Among 17 crystals that contain magnesium, we looked for a band gap of 1.82 eV to within 0.10 eV, calculating one candidate at a time with LDA in CP2K. Values of formation energy for all candidates were available from earlier calculations:

\begin{tabular}{lrr}
\hline
candidate & structure & formation energy (eV/atom) \\
\hline
MgSc7 & P-6m2 & 0.0326 \\
MgPbSeS & Pmm2 & -0.7182 \\
Mg4Se3S & Pm-3m & -1.2798 \\
MgZnSeS & R3m & -1.0495 \\
CaMgSiCO6 & R3 & -2.5990 \\
Mg6ZnCdSe8 & C2/m & -1.0033 \\
MgSiN2 & P3m1 & -1.1222 \\
Mg3TeSe2 & Cmc2\_1 & -1.0526 \\
MgAgP & half-Heusler & -0.1726 \\
MgAg & CsCl type & -0.2765 \\
MgCdTeSe & Pmm2 & -0.7027 \\
Mg5Al3 & C2 & 0.0633 \\
Mg2MoN2F & P-6m2 & -1.3323 \\
Mg6SeS5 & P3m1 & -1.3889 \\
MgGeP2 & I-42d & -0.2918 \\
Mg2SiGeN4 & P2\_1 & -1.1987 \\
MgCd4Te5 & R3m & -0.4603 \\
\hline
\end{tabular}

The choice followed earlier results for crystals that contain magnesium, in which a higher formation energy was mostly accompanied by a smaller band gap.

First calculated was Mg6SeS5, with a band gap of 2.42 eV. This was too high, so a crystal with a higher formation energy came next: Mg3TeSe2, whose formation energy is -1.0526 eV/atom. It gave 2.22 eV. Following a straight line through the last two points, we aimed for a formation energy of about -0.3800 eV/atom. The nearest remaining crystal, MgCd4Te5 at -0.4603 eV/atom, gave 0.88 eV. A straight line through the last two results put the target at a formation energy of about -0.8758 eV/atom. The nearest remaining candidate was Mg6ZnCdSe8 (-1.0033 eV/atom), which gave 0.37 eV. For Mg6ZnCdSe8, the value moved away from the target, which showed that the formation energy was not the only factor. We carried on with the search. Since the result was too low, we chose MgZnSeS, with a lower formation energy (-1.0495 eV/atom). Its result was 1.77 eV. This was the crystal we were looking for, so the search ended after five runs.